Tuning the lattice parameter b of TaNb3As2N2 (Cm) by pressure

The task is to find the pressure at which the lattice parameter b of TaNb3As2N2 (Cm) reaches 3.0921 Å, within 0.0009 Å. This is determined by calculations with PBEsol in VASP. Runs are limited to 0, 1.5, 3 and 4.5 GPa.

At 3 GPa, the calculated value is 3.0863 Å. The last value is too low. Because pressure usually shortens the lattice parameters, the search moves to 0 GPa. The result there is 3.0981 Å.

A linear estimate from the last two points puts the target near 1.5 GPa. The run at 1.5 GPa, the closest available setting, gives 3.0922 Å. The deviation from the target is within the tolerance, which ends the search.